At which biaxial strain in the (100) plane does the mean nearest-neighbour distance of NiAg5Sn2 (Pm) reach 2.7804 Å, within 0.0020 Å? I answered this with PBEsol calculations in VASP. The only settings available for runs are 0, +1.2, +2.4 and +3.6 %.

Starting at 0 %, I get 2.7981 Å. The next run uses +2.4 % and gives 2.7817 Å. I chose it because the first run, made at the extreme setting, gave a result that was too high, so only settings on one side were left. That is close enough to 2.7804 Å, so I ended the search here.